Our goal was a lattice parameter b of 6.3286 Å, within 0.0050 Å, for Mn2Ni2N (Cmmm). The question was which pressure gave this, and we found out by calculation with PBE in VASP 6.6.1. We could only run calculations at 0, 3, 6 and 12 GPa, so we limited the search to these settings.

We started at 0 GPa and got 6.3761 Å. We were too high at this stage. Since pressure usually shortens the lattice parameters, we moved to 6 GPa, on the side that should correct this. That run gave 6.3274 Å. With 6.3274 Å at 6 GPa, we had reached the target of 6.3286 Å. The search took two runs.